A maximum zone-centre phonon frequency without LO shift of 805 cm⁻¹ is wanted, within 10 cm⁻¹. The candidates are 9 crystals that contain oxygen. Each is calculated in turn, with PBEsol in the unnamed plane-wave code. Values of mean nearest-neighbour distance from earlier calculations are available for all candidates. They are shown here.

| candidate | structure | mean nearest-neighbour distance (Å) |
|---|---|---|
| Mg4TiSiO8 | F-43m | 1.83 |
| LiInO2 | I4_1/amd | 2.17 |
| BaInIO2 | Cmcm | 2.43 |
| LuScO3 | R-3c | 2.01 |
| ZrTiPb2O6 | I4mm | 2.05 |
| Zn2AlInO5 | P6_3/mmc | 1.95 |
| SbO2 | C2/c | 2.01 |
| KLiNb2O6 | R3m | 1.98 |
| CaGeO3 | R-3 | 1.97 |

Earlier results for crystals that contain oxygen show that those with a larger mean nearest-neighbour distance mostly have a lower maximum zone-centre phonon frequency without LO shift. This is used to guide the choice. The search begins with Zn2AlInO5. It gives 717 cm⁻¹. Too low a value is found. Next comes Mg4TiSiO8, whose mean nearest-neighbour distance is smaller, at 1.83 Å. The result is 800 cm⁻¹. With this crystal, the search is complete after two runs.